You wanted to know which of the 8 crystals of space group P3m1 that contain phosphorus has a minimum direct gap of 1.222 eV, within 0.060 eV. Since the minimum direct gap has to be calculated for one candidate at a time, I ran them one after another with HSE06@PBE in GPAW 26.7.0. The geometries come from an earlier relaxation with PBE, not from these calculations. I started from the known mean atomic mass of each candidate, listed in the table below.

| candidate | mean atomic mass (u) |
|---|---|
| In6AsP5 | 77 |
| AlBPN | 21 |
| Al3As2P | 44 |
| Al6AsP5 | 33 |
| Ga6AsP5 | 54 |
| Al6As5P | 47 |
| GaB2P3 | 31 |
| AlGa5As5P | 65 |

Among crystals of space group P3m1 that contain phosphorus, a higher mean atomic mass has mostly gone with a smaller minimum direct gap in earlier results, which helped decide which candidate to try.

1. The search began with In6AsP5, at 0.797 eV.
2. Since the result was below the target, I moved to AlGa5As5P, with a lower mean atomic mass of 65 u, and got 1.210 eV.

This is therefore the crystal the search was meant to find, reached after two runs.